Goal: one of 15 films with (010) faces with an ionisation energy of 4.154 eV, within 0.060 eV. Candidates are calculated singly with optB88-vdW in SIESTA 5.4.2. I took the structures from an earlier relaxation with PBE.

For each candidate, the band gap from earlier calculations is:

| candidate | crystal structure | film | band gap (eV) |
|---|---|---|---|
| LiLa2RuO6(010) | P2_1/c | 11.6 Å | 0.34 |
| MgSiN2(010) | Pna2_1 | 16.2 Å | 3.11 |
| SiGe5(010) | Imm2 | 12.1 Å, H-capped | 0.68 |
| BaGa2As2(010) | P2_1/c | 20.2 Å | 0.67 |
| Sc3InN4(010) | C2/m | 6.5 Å | 0.96 |
| Y2ScInN4(010) | Cm | 8.4 Å | 0.84 |
| TiO2(010) | Pbca | 9.3 Å | 2.61 |
| Ta2O5(010) | Cmmm | 13.1 Å | 0.85 |
| AlGaInP3(010) | Imm2 | 4.0 Å | 1.72 |
| Lu2In3N5(010) | Immm | 9.5 Å | 0.19 |
| ScAlGaN3(010) | Imm2 | 8.8 Å | 1.96 |
| Al2GaP3(010) | Cc | 5.8 Å | 0.46 |
| AlGa2As2N(010) | Imm2 | 7.7 Å | 0.21 |
| AlGa2As3(010) | Imm2 | 18.3 Å | 1.04 |
| MgZnO2(010) | Cm | 8.3 Å | 2.21 |

For films with (010) faces, earlier results link a larger band gap to a higher ionisation energy in most cases. I pick candidates with this in mind.

I start with AlGaInP3(010), which gives 5.572 eV. Too high, so I move to a smaller band gap and pick Al2GaP3(010) (0.46 eV). The result is 5.538 eV. That is too high, so I take a crystal with a smaller band gap next: Lu2In3N5(010), whose band gap is 0.19 eV. It gives 4.140 eV. That matches the target of 4.154 eV within the tolerance, and I stop after three runs.